### Finding the biaxial strain in the (010) plane at which Sr2HfTiO6 (Amm2) reaches a target band gap

For Sr2HfTiO6 (Amm2), the question was which biaxial strain in the (010) plane would bring the band gap to 2.53 eV, within 0.01 eV. Runs with PBE in CP2K 2026.2 were made to settle it. The structures used here had first been relaxed with a different method, PBEsol. Only -2.4, -1.6, -0.8 and 0 % were open to calculation, so the answer had to be chosen from among these values.

At 0 %, the first calculation gave 2.64 eV. With the first run at the end of the available range and its result too high, every remaining candidate lay on one side. We took -0.8 % next and obtained 2.58 eV.

Treating the last two results as lying on a straight line gave an estimate of about -1.47 %, so the next run was made at -1.6 %, yielding 2.53 eV. This fell within the tolerance, so the search was complete after three runs.